### Mean nearest-neighbour distance of TiMnCl6 (single layer) as a function of biaxial strain in its plane

This section determines the biaxial strain in its plane at which TiMnCl6 (single layer) has a mean nearest-neighbour distance of 2.406 Å, within 0.001 Å, using CHGNet 0.3.0 in the chgnet package. Calculations can only be run at -2.4, -1.2, 0, +1.2 and +2.4 %.

The first run, at 0 %, gives 2.401 Å.

It is known that stretching a crystal usually moves its atoms apart. As the current value is too low, the next setting is +2.4 %, and it gives 2.406 Å.

That is close enough to 2.406 Å, so the search stops after two runs.